This entry searches 10 crystals of space group I4/mmm for a refractive index at 193 nm of 1.463. A deviation of 0.030 is accepted. Each candidate is calculated in turn with PBEsol in VASP.

Each candidate has a band gap from earlier calculations. These values are collected in the table.

| candidate | band gap (eV) |
|---|---|
| MgGe2SeS2 | 0.40 |
| Sn3Te2Se | 0.00 |
| CaTa2Bi2O9 | 2.08 |
| Cd3Te2Se | 0.00 |
| MgSn2SeS2 | 0.31 |
| Ba2PdPbO4 | 0.00 |
| BaTa2Bi2O9 | 2.10 |
| VCu8 | 0.00 |
| Ba3PdO4 | 2.10 |
| MgPb2SeS2 | 0.89 |

For crystals of space group I4/mmm, the band gap and the refractive index at 193 nm tend to rise together. A larger band gap usually means a higher refractive index at 193 nm. The search uses this pattern. The calculation for Cd3Te2Se comes first. Its refractive index at 193 nm is 1.323. This is below the target. The next candidate should have a larger band gap. The choice is MgGe2SeS2 (0.40 eV), which gives 1.474. This crystal meets the target of 1.463. The search ends here.